### Work function across films with (100) faces that contain phosphorus: search for a target value

Sought here is a crystal among 11 films with (100) faces that contain phosphorus with a work function of 4.98 eV, within 0.02 eV. Values come from PBEsol in GPAW, one candidate at a time. The mean nearest-neighbour distance of each candidate is known from earlier calculations, as listed below.

| candidate | crystal structure | film | mean nearest-neighbour distance (Å) |
|---|---|---|---|
| AlBP2(100) | C2/m | 11.8 Å | 2.01 |
| Nb2AsP(100) | Pmm2 | 11.8 Å | 2.51 |
| ZrCuSiP(100) | P4/nmm | 5.3 Å | 2.43 |
| Ta2AsP(100) | Imm2 | 8.4 Å | 2.49 |
| Al2BAsP2(100) | I-4m2 | 7.3 Å | 2.18 |
| Co3BP2(100) | – | 8 Å, B at the surface | 2.10 |
| In3AsP2(100) | I4/mmm | 7.8 Å | 2.65 |
| TaVP2(100) | Imm2 | 8.0 Å | 2.37 |
| BaRh2AsP(100) | I4mm | 5.9 Å | 2.51 |
| WP(100) | Pnma | 5.7 Å | 2.43 |
| MoP2(100) | C2/m | 3.7 Å | 2.42 |

For films with (100) faces that contain phosphorus, a larger mean nearest-neighbour distance has mostly gone with a smaller work function in earlier results. The choice is guided by that. The first candidate is TaVP2(100), and its work function comes out as 4.78 eV. Since the result falls short of the target, Co3BP2(100) follows, with a smaller mean nearest-neighbour distance of 2.10 Å, and yields 5.20 eV. From the last two results, a straight line points to a mean nearest-neighbour distance near 2.24 Å. Running Al2BAsP2(100), at 2.18 Å, gives 4.89 eV. Search closed without a match. Based on the results so far and the rule guiding the search, the wanted crystal should have a mean nearest-neighbour distance between 2.10 Å and 2.18 Å, but no untried candidate falls in that range. The closest result was that of Al2BAsP2(100), at 4.89 eV.